A target minimum direct gap among crystals of two elements

Which of 11 crystals of two elements has a minimum direct gap of 4.66 eV, within 0.20 eV, is determined by calculating the minimum direct gap for one candidate at a time with r2SCAN+rVV10 in VASP. All structures had previously been relaxed using r2SCAN.

Known values of mean atomic mass for all candidates are given in the following table.

| candidate | structure | mean atomic mass (u) |
|---|---|---|
| ZnSe | P6_3mc | 72 |
| ZrS2 | Pca2_1 | 52 |
| SiGe | Cm | 50 |
| Al2O3 | Cmc2_1 | 20 |
| Nb2O5 | Pmmn | 38 |
| BeO | P4_2/mnm | 13 |
| SiGe2 | Imma | 58 |
| CsN3 | P4/mmm | 44 |
| ZnS | zinc blende | 49 |
| MgS | P6_3mc | 28 |
| Ta2O5 | Cmmm | 63 |

Among crystals of two elements, a higher mean atomic mass has mostly gone with a smaller minimum direct gap in earlier results. The choice of candidate is guided by this.

Calculation of the first candidate, SiGe, yields 0.93 eV. As the last value lies below the target, Al2O3, with a lower mean atomic mass of 20 u, follows. It yields 4.87 eV. A linear estimate from the last two results places the target at a mean atomic mass near 22 u. The closest remaining candidate is MgS, at 28 u, which yields 4.08 eV. For the target of 4.66 eV, the mean atomic mass of the wanted crystal is placed between 20 u and 28 u by the results so far and the search rule. No remaining candidate was found in this range. Of the three runs made, the closest result was given by Al2O3, at 4.87 eV.